The thickness of a film with (11-20) faces is sought at which the ionisation energy of B2PN (P3m1) reaches 4.93 eV, within 0.03 eV. This is answered by calculations with PBEsol in Quantum ESPRESSO. The runs are limited to 4.3, 5.8, 7.2 and 8.6 Å.

At 5.8 Å, a first value of 5.30 eV is obtained.

This result is too high. To find the direction, a second run is needed. At 7.2 Å, it gives 4.93 eV. The target of 4.93 eV is met at 7.2 Å, with 4.93 eV. All together, two runs were needed.